Tuning the biaxial strain in the (0001) plane to reach a chosen volume per atom for Li2Sn2C3 (R3m)

Task: find the biaxial strain in the (0001) plane that gave Li2Sn2C3 (R3m) a volume per atom of 13.76 Å³, to within 0.03 Å³. The calculations were done with PET-OMAD-S in UPET. Calculations were limited to the settings -0.8, 0, +0.8 and +1.6 %.

The first run, at 0 %, gave 13.86 Å³. At this stage the value was too high. It is known that stretching a crystal usually gives it more volume. The search therefore continued with -0.8 %, and the result was 13.69 Å³. The search stopped at the neighbouring settings -0.8 % and 0 %. Their results enclosed the target of 13.76 Å³, yet neither came within the tolerance. Of the two, -0.8 % came closer, giving 13.69 Å³. Interpolating in a straight line gave an estimate of about -0.47 %.